The task: find one of 10 crystals that contain lithium whose bulk modulus is 44.2 GPa, within 1.0 GPa. We calculate candidates one by one with MACE-MPA-0 in MACE. Here is the volume per atom of each candidate, as known from earlier calculations.

| candidate | structure | volume per atom (Å³) |
|---|---|---|
| Li4Cu4As3P | Amm2 | 15.41 |
| BaLi5 | P6/mmm | 28.68 |
| Li9Sb2As | Cmcm | 18.56 |
| LiAl2Co | Heusler | 12.42 |
| Li2PbAsN | P4/mmm | 16.30 |
| Li4ZnAg2Si | R3m | 15.15 |
| Li2NbVO6 | Amm2 | 13.98 |
| LiGaS2 | P3m1 | 20.70 |
| Li2HgSiTeSe3 | P1 | 26.73 |
| Na3Li5Se4 | P-43m | 21.74 |

For crystals that contain lithium, earlier results link the two properties: when the volume per atom is larger, the bulk modulus is mostly lower. We choose candidates with this in mind. The search begins with Li4ZnAg2Si, at a bulk modulus of 49.2 GPa. Too high. Li2PbAsN has a larger volume per atom, 16.30 Å³. Its result is 59.1 GPa. The result for Li2PbAsN moves away from the target. This goes against the rule of thumb. So the volume per atom is not all that counts. The search goes on. We need a lower value, so we move to a larger volume per atom. LiGaS2 has 20.70 Å³ and gives 44.6 GPa. That matches the target of 44.2 GPa, and we stop here after three runs.